Question: which strain along [100] under uniaxial stress gives Pt4Si3Ge (Pm) a mean nearest-neighbour distance of 2.439 Å, to within 0.001 Å? Runs with VASP 6.6.1 at the PBEsol level settle it. The possible settings are -2.4, -1.2, 0, +1.2 and +2.4 %, and no others.

The first run, at −1.2 %, gives 2.426 Å. 0 % is run next, because the value is too low and stretching a crystal usually moves its atoms apart. It gives 2.431 Å. A linear estimate from the last two runs puts the target at about +1.9 %, so we run the closest setting, +2.4 %, and get 2.440 Å. This lies close enough to the target of 2.439 Å, and the search is complete after three runs.